Target: a Fermi velocity of 8.615 ×10⁵ m/s for AlCu (CsCl type), with a tolerance of 0.006 ×10⁵ m/s. The setting to vary is the pressure, and the calculations use AM05 in SIESTA 5.4.2. The settings available for the runs are 0, 2, 4, 6 and 8 GPa, and no others.

We start at 8 GPa and get 8.668 ×10⁵ m/s.
The value from the first run, made at the extreme setting, is too high. With only one direction left, we take 4 GPa next. The result is 8.612 ×10⁵ m/s.
The value lies within the tolerance of the target, so no further runs are needed.